**Tuning the in-plane stress of ZrRu (CsCl type) by biaxial strain in the (001) plane**

Calculations with PET-OMAD-S, performed in UPET, are used to determine the biaxial strain in the (001) plane at which ZrRu (CsCl type) attains an in-plane stress of -4.0 GPa, within 0.9 GPa. Runs are restricted to the settings -2.4, -1.2, +1.2 and +2.4 %.

The first run, at +2.4 %, gives 8.7 GPa. At this stage the result was too high. It is known that more stretching needs more tensile stress. Accordingly, the search moved to +1.2 %, where the calculated value was 4.4 GPa. A linear estimate from the last two runs places the target near -1.1 %. The closest available setting is -1.2 %, which gives -4.4 GPa. This meets the target: at -1.2 % the value is -4.4 GPa, after three runs.